# Search for the biaxial strain in the (0001) plane that gives LaYO3 (P-3m1) a target volume per atom

At which biaxial strain in the (0001) plane does LaYO3 (P-3m1) have a volume per atom of 14.230 Å³? A deviation of up to 0.030 Å³ is accepted. The search uses PBEsol calculations run in VASP. No runs can be made at settings other than -3, -1.5, 0, +1.5 and +3 %.

A first run at 0 % gives 14.605 Å³. The last result was too high. It follows from physics that stretching a crystal usually gives it more volume. The search accordingly proceeds to -3 %. The run gives 14.236 Å³. The setting -3 % gives 14.236 Å³. The target is met after two runs.